Target: a lattice parameter a of 3.146 Å for Nb2CN (R-3m), within 0.002 Å. The share of Nb replaced by Ti is varied, and each run is calculated with PBE in the unnamed code. Only the settings 0, 7.14, 12.5 and 25 % are accessible to the calculations.

The first run, at 12.5 %, gives 3.139 Å.

Since the value is too low and one point gives no direction, 7.14 % is tried next, giving 3.147 Å. The result is within tolerance, which ends the search after two runs.